This brief searches 12 crystals of space group R3m for one whose minimum optical phonon frequency is 43 cm⁻¹, to within 4 cm⁻¹. Each candidate is calculated in turn with PET-OMat-S, using UPET. The table lists the bulk modulus of each candidate, taken from earlier calculations.

| candidate | bulk modulus (GPa) |
|---|---|
| YSc2In2N5 | 169.2 |
| AlIn4P5 | 62.1 |
| MoSiC2 | 201.7 |
| Al3In2Bi5 | 33.7 |
| ZnAlPS | 73.9 |
| Ga7P5N2 | 84.8 |
| Y2Sc2InN5 | 166.6 |
| Ga3In4AsP6 | 61.7 |
| ZrHfNi2Sn2 | 120.9 |
| Zr3HfCN3 | 232.1 |
| CuAuI2 | 35.3 |
| Au3Pt4 | 188.8 |

Among crystals of space group R3m, a higher bulk modulus mostly goes with a higher minimum optical phonon frequency, according to earlier results. The search uses this to choose the next candidate.

The search begins with YSc2In2N5. Its minimum optical phonon frequency is 77 cm⁻¹. Since the value is too high, we turn to ZrHfNi2Sn2, with a lower bulk modulus of 120.9 GPa. The result is 111 cm⁻¹. Against expectation, ZrHfNi2Sn2 gives a value further from the target, so the bulk modulus is only part of the picture. The search continues. Since the value is too high, we turn to Al3In2Bi5, with a lower bulk modulus of 33.7 GPa. The result is 18 cm⁻¹. A linear estimate from the last two results places the target near a bulk modulus of 57.1 GPa. The closest remaining candidate is Ga3In4AsP6 (61.7 GPa), which yields 31 cm⁻¹. A linear estimate based on the last two results points to a bulk modulus of about 87.5 GPa, and Ga7P5N2, the nearest remaining candidate at 84.8 GPa, yields 45 cm⁻¹. With this result, the search has found its crystal after five runs.